# Biaxial strain in the (0001) plane as a control on the in-plane stress of NaN3 (R-3m)

Using r2SCAN+rVV10 in VASP 6.6.1, we look for the biaxial strain in the (0001) plane that brings the in-plane stress of NaN3 (R-3m) to 0.74 GPa, allowing a tolerance of 0.08 GPa. Calculations are available only at the following settings: -1.6, -0.8, +0.8 and +1.6 %.

We begin at -0.8 %, where the calculation yields -0.41 GPa.

The current value is too low, and the physics offers a clear guide here: more stretching needs more tensile stress. Following this, the search turns to +0.8 %, where the value is 0.40 GPa.

A linear estimate from the last two results places the target near +1.47 %. We therefore run at +1.6 %, the closest available setting, and obtain 0.70 GPa.

That result is close enough to the target, so no further runs are needed. In total the search took three runs.